This section looks for a density of 17.81 g/cm³, to within 0.40 g/cm³, among 11 crystals with the antifluorite structure. The density of each candidate is computed separately with PBE in VASP.

Each candidate's mean atomic mass is known beforehand and is given here.

```
candidate  mean atomic mass (u)
Sr2Os                       122
W2Si                        132
Sb2Se                       107
Cu2Cl                        54
Ba2O                         97
Na2Se                        42
Au2W                        193
Pt2Ir                       194
Hg2Se                       160
Pt2Ge                       154
Sb2S                         92
```

Among crystals with the antifluorite structure, a higher mean atomic mass has mostly gone with a higher density in earlier results, and the search uses this as a guide.

The search begins with Sb2S. Its density is 5.78 g/cm³. The result falls short of the target. The next candidate therefore has a higher mean atomic mass: Pt2Ir (194 u), which gives 17.60 g/cm³. This crystal satisfies the tolerance and is the one looked for, and the search concludes after two runs.